# Strain along [001] under uniaxial stress as a route to a target volume per atom in Sr2ZrO4 (I4/mmm)

For Sr2ZrO4 (I4/mmm), the aim is a volume per atom of 14.768 Å³, within 0.009 Å³, and the strain along [001] under uniaxial stress needed for it is sought through calculations with LDA in VASP. Runs could be performed at -2.4, -1.6, -0.8 and 0 % and at no other settings.

The search begins at 0 %, which gives 14.890 Å³. The value so far was too high. Since stretching a crystal usually gives it more volume, the next run moved to -1.6 %, which gave 14.767 Å³. This meets the target: at -1.6 % the value is 14.767 Å³, after two runs in all.